The question is at which pressure the lattice parameter a of ZnO (P4_2/mnm) reaches 5.378 Å, within 0.006 Å. This can be answered with calculations using LDA in SIESTA. Only the following settings can be run: 0, 1.5, 3, 4.5 and 6 GPa.

The first run, at 0 GPa, gives 5.435 Å. The value so far is too high. Since pressure usually shortens the lattice parameters, the next setting to try is 1.5 GPa, which gives 5.405 Å.

From a straight line through the two most recent results, the target should be at about 2.9 GPa. The run at 3 GPa, as close as possible to that, gives 5.376 Å. That falls within the tolerance around the target, which ends the search.